The maximum gap near the Fermi level of scandium-doped crystals that contain nitrogen and a search for a set value

Among 10 scandium-doped crystals that contain nitrogen, we look for one with a maximum gap near the Fermi level of 3.17 eV, to within 0.06 eV. Candidates are calculated one after another with PBEsol in VASP. Before the search, the distance to the site's neighbours of each candidate is known from previous calculations, as listed below.

```
candidate   crystal structure                                                              defect  mean distance to neighbours (Å)
Zr3Ge3N8                   R3                                          Sc-doped, cell of 28 atoms                           2.0957
GaAl3N4                    Pm                                          Sc-doped, cell of 32 atoms                           2.0417
GaN                  wurtzite                                          Sc-doped, cell of 36 atoms                           2.0567
AlN                  wurtzite                                          Sc-doped, cell of 36 atoms                           2.0459
Al5GaN6                  P3m1                                          Sc-doped, cell of 48 atoms                           2.0315
AlBN2                    P3m1  Sc-doped, −2% biaxial strain in the (0001) plane, cell of 32 atoms                           1.9473
SrHfC3N6                   R3                                          Sc-doped, cell of 44 atoms                           2.2655
Al5Ga3N8                   Pm                                          Sc-doped, cell of 32 atoms                           2.0596
Al2GaN3                    Cm                                          Sc-doped, cell of 36 atoms                           2.0515
Al2GaIn3N6               P3m1                                          Sc-doped, cell of 36 atoms                           2.0614
```

Guide for the search: in earlier results for scandium-doped crystals that contain nitrogen, a larger distance to the site's neighbours mostly came with a smaller maximum gap near the Fermi level.

First comes Sc-doped Al5GaN6, whose maximum gap near the Fermi level is 3.38 eV.

Too high, so we move to a larger distance to the site's neighbours. For Sc-doped AlN, with 2.0459 Å, the result is 4.04 eV.

The result for Sc-doped AlN moved away from the target, against the rule of thumb. So the distance to the site's neighbours is not all that counts, and the search goes on. Since the value lies above the target, Sc-doped Zr3Ge3N8 follows, with its larger distance to the site's neighbours of 2.0957 Å. It yields 1.80 eV.

From a straight line through the two latest results, the target lies at a distance to the site's neighbours of roughly 2.0652 Å. We take Sc-doped Al2GaIn3N6, with 2.0614 Å, and obtain 0.43 eV.

The rule of thumb fails for Sc-doped Al2GaIn3N6, whose result moved away from the target. The distance to the site's neighbours is therefore not the only thing that counts. To raise the result, the next crystal has a smaller distance to the site's neighbours: Sc-doped Al2GaN3, at 2.0515 Å. Its calculation gives 3.17 eV.

This crystal is the one sought, and the search ends.